Which pressure gives La2MoN2O2 (P-6m2) the lattice parameter c we want

What pressure puts the lattice parameter c of La2MoN2O2 (P-6m2) at 9.822 Å? Within 0.005 Å is good enough. We try settings one by one with PBEsol in VASP. The choices are 0, 1.5, 3 and 6 GPa. Those are the only settings we can run.

Start with 0 GPa. It comes out at 9.878 Å. So far the value is too high. We know that pressure usually shortens the lattice parameters. So the next setting is 1.5 GPa. It gives 9.848 Å.

A linear estimate from the last two runs says about 2.8 GPa. Closest available is 3 GPa. It gives 9.822 Å. Close enough to 9.822 Å. We can stop.